Tuning the minimum direct gap of LaBrCl2 (Pm) by strain along [100] under uniaxial stress

At which strain along [100] under uniaxial stress does the minimum direct gap of LaBrCl2 (Pm) reach 6.84 eV, within 0.01 eV? PBE0@PBE calculations in GPAW answer this. All crystal structures are those relaxed with PBEsol before the present runs. Calculations are available only at -3, -1.5, 0, +1.5 and +3 %.

First run: 0 %, giving 6.88 eV. The value lies above the target, and a probe at +1.5 % follows to find the direction. It returns 6.86 eV.

By linear estimate from the last two runs, the target lies near +3.0 %. The run at +3 %, the closest setting available, gives 6.84 eV. The result meets the target of 6.84 eV within the tolerance. The search is complete.